Matching a target effective electron mass within crystals of two elements

14 crystals of two elements are candidates. Target effective electron mass: 0.476 mₑ, within 0.050 mₑ. Each is calculated in turn with GLLB-SC in GPAW 26.7.0. All structures had been relaxed with PBEsol before these calculations.

Minimum direct gap for each candidate, from earlier calculations:

```json
[
  {"candidate": "CO2", "structure": "I-42d", "minimum direct gap (eV)": 12.088},
  {"candidate": "ZnSe", "structure": "wurtzite", "minimum direct gap (eV)": 2.413},
  {"candidate": "SiC", "structure": "zinc blende", "minimum direct gap (eV)": 5.607},
  {"candidate": "TiO2", "structure": "P3_121", "minimum direct gap (eV)": 5.947},
  {"candidate": "Al2O3", "structure": "R3m", "minimum direct gap (eV)": 7.322},
  {"candidate": "HfO2", "structure": "P2_1/c", "minimum direct gap (eV)": 7.071},
  {"candidate": "CdF2", "structure": "fluorite", "minimum direct gap (eV)": 6.606},
  {"candidate": "Li3Sb", "structure": "P6_3/mmc", "minimum direct gap (eV)": 2.703},
  {"candidate": "KCl", "structure": "rock salt", "minimum direct gap (eV)": 9.966},
  {"candidate": "OsSb2", "structure": "Pnnm", "minimum direct gap (eV)": 0.969},
  {"candidate": "ZnO", "structure": "rock salt", "minimum direct gap (eV)": 3.449},
  {"candidate": "Al2O3", "structure": "R-3c", "minimum direct gap (eV)": 9.610},
  {"candidate": "BAs", "structure": "zinc blende", "minimum direct gap (eV)": 3.863},
  {"candidate": "SnO2", "structure": "I4_1/amd", "minimum direct gap (eV)": 4.235}
]
```

For crystals of two elements, earlier results link a larger minimum direct gap mostly to a larger effective electron mass, which guides the next choice.

1. ZnO first: 0.224 mₑ.
2. The value lies below the target, and a candidate with a larger minimum direct gap is taken: SiC (5.607 eV), which gives 0.303 mₑ.
3. Linear estimate from the last two results: minimum direct gap about 10.333 eV. Closest remaining is KCl, at 9.966 eV, giving 0.499 mₑ.

This is the crystal sought, found after three runs.